Sought is the crystal among 9 films with (010) faces with an electron affinity of 3.2 eV, within 0.1 eV. The electron affinity is calculated one candidate at a time with r2SCAN in GPAW 26.7.0.

For each candidate, the band gap from previous calculations is shown in the table below.

| candidate | crystal structure | film | band gap (eV) |
|---|---|---|---|
| Ca2PbO4(010) | Pbam | 9.7 Å | 2.10 |
| Ba2TaBiO6(010) | C2/m | 6.1 Å | 3.40 |
| BaSnS2(010) | P2_1/c | 12.1 Å | 2.29 |
| BaSe2(010) | C2/c | 4.8 Å | 1.62 |
| YNbO4(010) | Imm2 | 6.6 Å | 4.67 |
| Mg3SnPb2Se6(010) | C2/m | 12.4 Å | 1.15 |
| Cd4TeSeS2(010) | Cm | 8.6 Å | 1.95 |
| InCuSeS(010) | Cc | 11.9 Å | 0.78 |
| InI(010) | Cmcm | 6.2 Å | 2.50 |

Earlier results for films with (010) faces show that those with a larger band gap mostly have a smaller electron affinity. This is used to guide the choice of candidates.

For Cd4TeSeS2(010), the first candidate, the electron affinity comes out as 4.0 eV. This is too high, so a crystal with a larger band gap is taken next: Ba2TaBiO6(010), with 3.40 eV. It gives 2.1 eV. A straight line through the last two points meets the target at a band gap of about 2.56 eV. The nearest remaining crystal is InI(010) (2.50 eV), which gives 2.5 eV. This is too low, so a crystal with a smaller band gap is taken next: Ca2PbO4(010), with 2.10 eV. It gives 3.2 eV. The search among the crystals ends here, since this one fulfils the condition.